La3Ti2N3O4 (I-4m2): finding the pressure that gives a target lattice parameter a

Using LDA in CP2K, we searched for the pressure at which La3Ti2N3O4 (I-4m2) has a lattice parameter a of 3.83 Å, within 0.01 Å. Only 0, 4, 8 and 12 GPa are available as settings for the runs.

A first calculation at 0 GPa yields 3.88 Å. The current result is too high. Because pressure usually shortens the lattice parameters, the search moved to 4 GPa, which gave 3.85 Å. The linear estimate is 6.7 GPa. The nearest setting we can use is 8 GPa. It gives 3.83 Å. This is within the tolerance, and the search ends.

Each run from the steps above is given in the table below, in the order performed.

```
pressure (GPa),a (Å)
0,3.88
4,3.85
8,3.83
```